Sought is the pressure that brings the volume per atom of HfO2 (P4_2/nmc) to 11.55 Å³, to within 0.03 Å³, as calculated with PBE in the unnamed code. Only the following settings are available: -2, -1, 0, 0.3, 0.7, 1.5, 3, 5, 7.5 and 10 GPa.

A first calculation at 1.5 GPa yields 11.30 Å³. Next step: 0 GPa, chosen because the value is too low and pressure lowers the volume per atom. This run gives 11.40 Å³. The straight line through the last two points meets the target near -2.25 GPa. Next, then, is -2 GPa, with 11.54 Å³. This is within the tolerance, so the search ends here.